Selecting one of the crystals of two elements by its cohesive energy

Among 10 crystals of two elements, I looked for one with a cohesive energy of 1.57 eV/atom (within 0.10 eV/atom), calculating candidates one by one with Hartree-Fock in VASP. The crystal structures had been relaxed with r2SCAN+rVV10 before these calculations.

For guidance, the table gives the known mean atomic mass of every candidate.

```
candidate,mean atomic mass (u)
CdS (Cmcm),72.2
BeC2 (rutile),11.0
PbS (P4/nmm),119.6
BN (P-6m2),12.4
CO2 (Pbcn),14.7
PbO (P4/nmm),111.6
CS2 (rutile),25.4
BN (zinc blende),12.4
CO2 (rutile),14.7
ZnS (Cmcm),48.7
```

For crystals of two elements, previous results indicate that the mean atomic mass and the cohesive energy tend to move in opposite directions: where the mean atomic mass is higher, the cohesive energy is mostly lower. This informs the order of candidates.

Starting with CS2, the result is 2.23 eV/atom.

That is too high, so the next candidate should have a higher mean atomic mass: CdS, at 72.2 u. It gave 1.41 eV/atom.

Too low, so ZnS was next, as its mean atomic mass of 48.7 u is lower. The result was 1.55 eV/atom.

The result agrees with 1.57 eV/atom, which identifies this crystal as the one sought.